Which of the crystals of space group R3 has the wanted minimum direct gap

The aim is to find, among 10 crystals of space group R3, a crystal whose minimum direct gap is 4.318 eV, to within 0.080 eV. Candidates are calculated one after the other using PBEsol in Quantum ESPRESSO.

The table below gives the known mean atomic mass for each candidate.

| candidate | mean atomic mass (u) |
|---|---|
| ScGaBi2O6 | 62.86 |
| Mg2SiGeSe6 | 62.32 |
| Al4GaIn3O12 | 35.70 |
| Hf2InCuO6 | 63.13 |
| YSc3O6 | 31.98 |
| Sc2AlGaS6 | 37.90 |
| AlGaBi2O6 | 61.07 |
| YAl2Ga5O12 | 34.17 |
| Li2TaBiO6 | 49.98 |
| Al3GaS6 | 34.30 |

As a guide, earlier results show that crystals of space group R3 with a higher mean atomic mass mostly have a smaller minimum direct gap.

Starting with ScGaBi2O6, the calculation gives 3.120 eV. Since the result is below the target, a crystal with a lower mean atomic mass comes next. Li2TaBiO6, at 49.98 u, gives 1.774 eV. The result for Li2TaBiO6 moved away from the target, against the rule of thumb, so the mean atomic mass is not all that counts. The search goes on. Since the result is below the target, a crystal with a lower mean atomic mass comes next. YSc3O6, at 31.98 u, gives 4.350 eV. This is the crystal that was being looked for, so the search ends here.